The biaxial strain in the (001) plane giving a density of 3.534 g/cm³ ± 0.005 g/cm³ for C (diamond) is sought. Runs are made with PBE in Quantum ESPRESSO 7.5. The available settings are limited to -0.5, 0, +0.5 and +1 %.

A first run at 0 % gives 3.505 g/cm³.
Result so far: too low. It is known that stretching a crystal usually lowers its density. Accordingly, -0.5 % was run next and gave 3.536 g/cm³.
This meets the target of 3.534 g/cm³ within the tolerance. No further runs were made.
Interpolation between the runs puts the exact value of 3.534 g/cm³ at about -0.468 %.